This record follows a search through 11 crystals that contain gallium for a cohesive energy of 4.3 eV/atom, within 0.1 eV/atom. Each candidate is calculated in turn with AFQMC, using the unnamed plane-wave code. The structures used here are not relaxed with the same method. They were relaxed earlier with r2SCAN.

Before the search, we already know the mean atomic mass of each candidate, as listed below.

| candidate | structure | mean atomic mass (u) |
|---|---|---|
| GaAgO2 | R-3m | 52 |
| LiGaO2 | R3m | 27 |
| GaSb | zinc blende | 96 |
| GaAgO2 | P3m1 | 52 |
| GaAlN2 | P3m1 | 31 |
| GaN | wurtzite | 42 |
| GaP | zinc blende | 50 |
| GaAs | wurtzite | 72 |
| GaAs | zinc blende | 72 |
| GaP | wurtzite | 50 |
| GaAgSe2 | P-4m2 | 84 |

Among crystals that contain gallium, a higher mean atomic mass has mostly gone with a lower cohesive energy in earlier results. We use this to pick the next candidate. Starting with GaN, we obtain 4.6 eV/atom. The value is too high, which points to a higher mean atomic mass. The next choice, GaAgO2 (R-3m) at 52 u, yields 4.3 eV/atom. This crystal meets the target of 4.3 eV/atom, and the search stops after two runs.